# Finding a target minimum direct gap in crystals with the wurtzite structure

Goal: among 10 crystals with the wurtzite structure, find one whose minimum direct gap is 0.485 eV within 0.100 eV. Calculations use optB88-vdW in SIESTA, one crystal at a time.

For all candidates, the mean atomic mass is known in advance:

```
candidate  mean atomic mass (u)
LiBr                       43.4
ZnS                        48.7
ZnO                        40.7
CdS                        72.2
SnC                        65.4
CdSe                       95.7
BAs                        42.9
AlN                        20.5
MgSe                       51.6
PbO                       111.6
```

We use a trend from earlier results for crystals with the wurtzite structure: where the mean atomic mass is higher, the minimum direct gap is mostly smaller. We calculate ZnO first and get 1.002 eV. Too high. Next is ZnS, whose mean atomic mass is higher, at 48.7 u. The result is 2.151 eV. ZnS does not follow the rule of thumb and lands further off. The mean atomic mass is not the whole story. We go on. Since the result is too high, the next candidate has a higher mean atomic mass: CdS, at 72.2 u, giving 1.135 eV. The linear estimate is a mean atomic mass of about 87.2 u. The closest remaining candidate is CdSe, at 95.7 u, which gives 0.551 eV. That is the crystal we were after. The search ends.